## Search among crystals that contain potassium for a target effective electron mass

Among 8 crystals that contain potassium, which one has an effective electron mass of 0.34 mₑ, within 0.01 mₑ? PBE calculations in SIESTA are run for one candidate at a time. Before these calculations, all structures had been relaxed with r2SCAN. From earlier calculations, the candidates have the following values of minimum direct gap.

```
candidate,structure,minimum direct gap (eV)
KHf2BiO6,Amm2,3.9
K2SeBr6,Fm-3m,1.9
KYHf2O6,P4/mmm,3.4
KHf2BiO6,P4/mmm,2.8
K2PtC2,P-3m1,1.1
KLaHf2O6,P4/mmm,3.7
KLaHf2O6,Amm2,3.7
KCa4AsO3,P-6m2,1.7
```

Earlier results for crystals that contain potassium show that a larger minimum direct gap mostly goes with a larger effective electron mass. This guides the choice.

Run 1 is KHf2BiO6 (P4/mmm). Its effective electron mass comes out as 0.45 mₑ.

This is too high. The next candidate is K2SeBr6, whose minimum direct gap is smaller, at 1.9 eV. It gives 0.34 mₑ.

This is the crystal searched for. The search ends.